Which of 9 crystals that contain nitrogen has an effective electron mass of 3.036 mₑ, within 0.010 mₑ? The effective electron mass is calculated for one candidate at a time with LDA in GPAW. The crystal structures had been relaxed beforehand with PBE.

Earlier calculations give the minimum direct gap of each candidate:

```
candidate         minimum direct gap (eV)
YAl2InN4 (Pmm2)                     0.458
ZrSiGeN4 (Pm)                       1.812
ScGa3In4N8 (Pm)                     0.478
YGaIn2N4 (Cm)                       0.538
GaAlN2 (P3m1)                       2.772
ScInN2 (P3m1)                       0.820
TaNbAl2N4O2 (P1)                    2.828
Hf2GeN4 (Pm)                        1.268
AlGa2N3 (P3m1)                      2.320
```

The choice follows a trend seen in earlier results for crystals that contain nitrogen: where the minimum direct gap is larger, the effective electron mass is mostly larger.

Run 1 is YGaIn2N4. Its effective electron mass is 0.098 mₑ. The result falls short of the target. Next is a crystal with a larger minimum direct gap, TaNbAl2N4O2 (2.828 eV), which gives 3.040 mₑ. This is the crystal that was looked for, after two runs.